Which of 15 crystals of space group P1 has a longitudinal speed of sound of 8.217 km/s, within 0.200 km/s? The longitudinal speed of sound is calculated for one candidate at a time, with PET-OMAD-S in UPET. Candidates and their known mean atomic mass:

| candidate | mean atomic mass (u) |
|---|---|
| Cu2HgPbSeS3 | 89 |
| ZnHgSnSe3S | 93 |
| Al3Ga2InAs3P3 | 54 |
| AlIn5AsP5 | 69 |
| CuAg3Ge2S6 | 60 |
| Te5Se | 119 |
| AlAgSiTe3Se | 89 |
| Cu2Au3Sn | 139 |
| Mg2ZnCd2HgTe6 | 109 |
| Ga7Sb3As3P | 79 |
| AlGa3In8P12 | 64 |
| Zr2HfSi3N8 | 40 |
| Cu3AgGe2S6 | 53 |
| ZnCdHg10Te12 | 155 |
| Sc3Al2InN6 | 32 |

Known trend for crystals of space group P1: as mean atomic mass rises, longitudinal speed of sound mostly falls. The choice of candidates follows this.

Starting candidate: CuAg3Ge2S6, with 4.227 km/s. That is too low. Next comes a crystal with a lower mean atomic mass: Sc3Al2InN6, at 32 u. It gives 8.093 km/s. This is the crystal that was looked for. The search ends here.